The aim was to identify the biaxial strain in its plane at which ZrHfSn2Se8 (single layer) has a film height of 3.126 Å, within 0.008 Å. To this end, PET-OMAD-S calculations were carried out with UPET. Only the settings -1.5, 0, +1.5 and +3 % could be sampled in the calculations.

A first run at +3 % gave 3.069 Å. The first run was performed at an end of the range of settings and fell short of the target. The remaining candidates therefore lay on one side only, and the calculation was repeated with 0 %, giving 3.178 Å.

From a straight line through the two most recent points, the target is expected at about +1.4 %. The run at +1.5 %, the nearest available setting, yielded 3.124 Å. The target of 3.126 Å is thus met within the tolerance, and the search was concluded after three runs.